Among 15 crystals that contain europium, one is sought whose volume per atom lies within 0.60 Å³ of 14.11 Å³. Candidates are calculated one after the other, using PBEsol in VASP 6.6.1. The mean atomic mass of each candidate is already known and listed below.

```
candidate	mean atomic mass (u)
EuGa2 (P6/mmm)	97.14
Eu2TeS (R-3m)	115.90
KEuHfMoO6 (F-43m)	56.15
EuCuSb (P6_3/mmc)	112.42
Ca2Eu2As2O (I4/mmm)	78.56
EuVSe4 (I4_1/amd)	86.46
EuSiN2 (P3m1)	52.01
BaEuHf2O6 (P4/mmm)	74.23
SrEu2IrO6 (Fm-3m)	67.98
SrEu2P2O8 (R-3m)	44.73
EuTiO3 (I4/mcm)	49.56
EuPd2 (cubic Laves)	121.60
Eu2CuAgSb2 (P-6m2)	119.81
EuCo3Ag2 (P6/mmm)	90.75
SrEuSi2Ge2 (Imm2)	73.50
```

Earlier results for crystals that contain europium show that a higher mean atomic mass mostly goes with a larger volume per atom. This guides the choice of candidates.

The search starts with Eu2CuAgSb2. The result is 24.18 Å³.

The result is above the target. The next candidate should have a lower mean atomic mass. BaEuHf2O6, at 74.23 u, gives 13.98 Å³.

The search ends with this crystal, after two runs. Its result is within the tolerance.